InAs (zinc blende), longitudinal speed of sound. Want 4.19 km/s, within 0.02 km/s. Will scan pressure. PBEsol calculations in VASP. Settings are limited to 0, 1.5, 3 and 4.5 GPa. Other values cannot be run.

First calculation at 0 GPa gives 4.04 km/s. The first run used the setting at one end of the range. Its value was too low. Only settings on one side are left, so 3 GPa is next. It gives 4.23 km/s. Results at 0 GPa and 3 GPa bracket the target. Tried 1.5 GPa. Got 4.14 km/s. None of the settings gives a result within the tolerance. The target, 4.19 km/s, lies between the results of the neighbours 1.5 GPa and 3 GPa. 3 GPa is nearest, with 4.23 km/s. A straight line between them gives about 2.3 GPa at the target.

Full list of runs, in sequence:

| pressure (GPa) | longitudinal speed of sound (km/s) |
|---|---|
| 0 | 4.04 |
| 3 | 4.23 |
| 1.5 | 4.14 |